Among 12 crystals of two elements, the search looks for one whose density comes to 10.40 g/cm³, give or take 0.30 g/cm³, calculating candidates one by one with r2SCAN in GPAW 26.7.0.

The table below lists the mean atomic mass of each candidate, which is already known.

\begin{tabular}{lr}
\hline
candidate & mean atomic mass (u) \\
\hline
CdH2 (rutile) & 38.14 \\
Au5Sn (R32) & 183.93 \\
KP2 (cubic Laves) & 33.68 \\
Ni2Cu3 (C2/m) & 61.60 \\
Pd4Se (P-42\_1c) & 100.93 \\
LiGa3 (Cu3Au type) & 54.03 \\
CdCo (P6/mmm) & 85.67 \\
BP (WC type) & 20.89 \\
CuCl (rock salt) & 49.50 \\
NbCu (R-3m) & 78.23 \\
K2Te (antifluorite) & 68.60 \\
GeS2 (P3\_121) & 45.58 \\
\hline
\end{tabular}

Earlier results for crystals of two elements offer a useful guide: among them, a higher mean atomic mass mostly goes with a higher density. That pattern shapes the choice of which candidate to try. The search starts with CdCo, which gives 8.18 g/cm³. That is too low, so the next candidate should have a higher mean atomic mass: Pd4Se, with 100.93 u. It gives 10.52 g/cm³. The result sits close enough to the target to settle the matter, and the search ends with this crystal after two runs.